The search determines the biaxial strain in the (111) plane at which the static permittivity of Li3Sb (Fm-3m) reaches 24.5 to within 0.3, using PBE calculations in VASP 6.6.1. Results are available solely for -2.4, -1.2, 0, +1.2 and +2.4 %.

The search starts at 0 %, with 22.7. The result falls short of the target, and a single run fixes no direction, so a trial at +1.2 % is made, giving 24.6.

This meets the target within the tolerance and concludes the search. Interpolation between the runs places the exact value of 24.5 at about +1.14 %.